# Biaxial strain in the (10-10) plane as a means of setting the in-plane stress of Ti4W5 (P-3m1)

We seek the biaxial strain in the (10-10) plane at which the in-plane stress of Ti4W5 (P-3m1) equals 7.6 GPa to within 0.8 GPa. The calculations use EAM as implemented in LAMMPS. Runs are limited to -2, -1, +1 and +2 %, and no intermediate settings are available.

The initial calculation at +1 % yields 3.8 GPa.

Physically, more stretching needs more tensile stress. As the value so far is too low, the next run was made with +2 %, which yields 7.4 GPa. The deviation from the target is now within the tolerance. In all, two runs were made.